We want to find the biaxial strain in its plane at which BSb (single layer) has an ionisation energy of 4.524 eV, give or take 0.009 eV. To find it, we run HSE06@PBE in GPAW. One thing to keep in mind: the structures were relaxed beforehand with a different method, PBEsol. We can only run the calculation at a fixed set of settings, namely -1, 0, +1 and +2 %.

Starting at 0 %, the result is 4.583 eV. That's too high, but one run doesn't tell us which way to go, so we try +1 % next. It gives 4.641 eV.

A straight line through the last two results hits the target at roughly −1.0 %. The nearest setting to that is −1 %, which gives 4.523 eV. That meets the target of 4.524 eV within the tolerance. The search took three runs in total.